**Tuning the lattice parameter a of KOs2S6 (Fd-3m) through the pressure**

At what pressure does the lattice parameter a of KOs2S6 (Fd-3m) reach 11.47 Å, within 0.05 Å? Calculations with PBEsol in SIESTA 5.4.2 answer the question. Runs were possible at a fixed set of values, namely 0, 2, 4 and 8 GPa.

At 0 GPa, the first calculation yields 11.86 Å.

So far the value is too high. Physics tells us that pressure usually shortens the lattice parameters. That points the search toward 2 GPa. The run there gives 11.71 Å.

A linear estimate from the last two runs puts the target near 5.2 GPa. We run at 4 GPa, the nearest setting. The result is 11.57 Å.

Right direction, not far enough. The search continues at 8 GPa, which yields 11.34 Å.

Here the search comes up empty. The target of 11.47 Å falls between the results of the neighbouring settings 4 GPa and 8 GPa. Neither one is close enough. 4 GPa comes nearest, with 11.57 Å. Interpolating in a straight line suggests the target would be reached at about 5.7 GPa.